**Which of the films that contain scandium had the minimum direct gap we wanted**

The search ran over 11 films that contain scandium, looking for a minimum direct gap of 4.4 eV within 0.1 eV. Candidates were calculated one after another with PBEsol in Quantum ESPRESSO 7.5.

Earlier calculations had already given us the mean nearest-neighbour distance of all the candidates. They are listed here.

| candidate | crystal structure | film | mean nearest-neighbour distance (Å) |
|---|---|---|---|
| Sc2Al5N7(110) | – | 11 Å, Sc at the surface | 1.904 |
| YSc2N3(010) | Immm | 4.6 Å | 2.151 |
| ScInO3(11-20) | P3m1 | 6.7 Å | 2.037 |
| YSc2In3N6(100) | – | 10 Å, Y at the surface | 2.206 |
| Y2Sc3N5(100) | C2/m | 9.5 Å | 2.135 |
| YSc4N5(100) | I4/m | 10.8 Å | 2.142 |
| Sc2AlN3(100) | Cmc2_1 | 5.3 Å | 1.966 |
| La2ScAlO6(11-20) | R-3 | 8.3 Å | 1.997 |
| ScGaHgO4(11-20) | R3m | 5.0 Å | 1.875 |
| Y2ScAlO6(11-20) | R-3 | 5.5 Å | 1.941 |
| ScAlO3(100) | C2/m | 12.3 Å | 1.829 |

The choice was guided by earlier results for films that contain scandium, where those with a larger mean nearest-neighbour distance mostly had a smaller minimum direct gap.

We picked Y2ScAlO6(11-20) to start with, and it came out at 3.8 eV.

Since the result was below the target, we moved to a smaller mean nearest-neighbour distance and took Sc2Al5N7(110) (1.904 Å), which gave 1.7 eV.

This time the rule of thumb failed. Sc2Al5N7(110) took us further from the target, so the mean nearest-neighbour distance was not all that counted. We kept going. To bring the value up, the next pick had a smaller mean nearest-neighbour distance. It was ScAlO3(100), whose mean nearest-neighbour distance was 1.829 Å, and the result was 4.4 eV.

That matched 4.4 eV, which made this the crystal we had been after.